## Selecting a crystal by volume per atom from a set of crystals that contain strontium

Which of 11 crystals that contain strontium has a volume per atom of 19.54 Å³, to within 0.30 Å³? We calculate the volume per atom for one candidate at a time, using LDA in the unnamed code. Each candidate is listed below together with its mean atomic mass, which is known beforehand.

| candidate | mean atomic mass (u) |
|---|---|
| Sr2HfPbO6 (I4/m) | 65.7 |
| SrCaSn2O6 (I-42m) | 46.1 |
| SrCaTi4Sn2O12 (I4/mmm) | 37.4 |
| Sr2Cu3Cl2O4 (I4/mmm) | 45.5 |
| BaSrHf2O6 (Cmmm) | 67.8 |
| SrCaZr4Sn2O12 (I4/mmm) | 46.1 |
| SrBiClO2 (Cmcm) | 72.8 |
| SrTaNiAs2 (I-4m2) | 95.4 |
| SrGdCuO4 (I4mm) | 53.2 |
| Sr2TaBiO6 (I4/m) | 66.1 |
| Sr2ZrHfO6 (P4/mmm) | 54.1 |

To guide the choice, we use what earlier results for crystals that contain strontium show, namely that a higher mean atomic mass usually comes with a larger volume per atom.

The search opens with Sr2TaBiO6, whose volume per atom is 14.19 Å³. That falls short, so we pick a candidate with a higher mean atomic mass, namely SrBiClO2 (72.8 u), which yields 18.63 Å³. We are below the target and therefore move to a higher mean atomic mass. For SrTaNiAs2, at 95.4 u, we find 19.43 Å³. This time we obtain 19.43 Å³ for SrTaNiAs2, which meets the target after three runs.